The question is at which share of Hf replaced by Zr the lattice parameter a of BaSrHf2O6 (P4/mmm) reaches 4.1768 Å, within 0.0030 Å. Calculations with MACE-MPA-0+D3(BJ) in MACE answer it. The calculations cover only the settings 0, 25, 50, 75 and 100 %.

The search starts at 25 %. This gives 4.1636 Å.
This lies below the target. To find the direction, a second run is made at 0 %. The result is 4.1505 Å.
By a linear estimate from the last two runs, the target lies at about 50 %. The next run is at 50 %, the closest setting. It gives 4.1766 Å.
This is within the tolerance. The search ends here.